### Finding the strain along [010] under uniaxial stress that gives WMoO6 (Imma) a chosen mean nearest-neighbour distance

For WMoO6 (Imma), the mean nearest-neighbour distance should reach 1.8555 Å, within 0.0005 Å. The task is to find the strain along [010] under uniaxial stress at which this happens. Each run is a MACE-MPA-0 calculation in MACE 0.3.16. We were limited to runs at 0, +0.5, +1 and +1.5 %.

I started at 0 %. This gives 1.8524 Å. So far the result is too low. Since stretching a crystal usually moves its atoms apart, the next setting should be +1 %. The run with +1 % gives 1.8588 Å. A straight line through the last two runs reaches the target at about +0.48 %. The nearest available setting is +0.5 %. It gives 1.8556 Å. The result matches 1.8555 Å within the tolerance. So the search stops after three runs.

The next table summarizes the runs. Each row is one run, in the order it was made.

```
strain (%)  mean nearest-neighbour distance (Å)
0                                        1.8524
1                                        1.8588
0.5                                      1.8556
```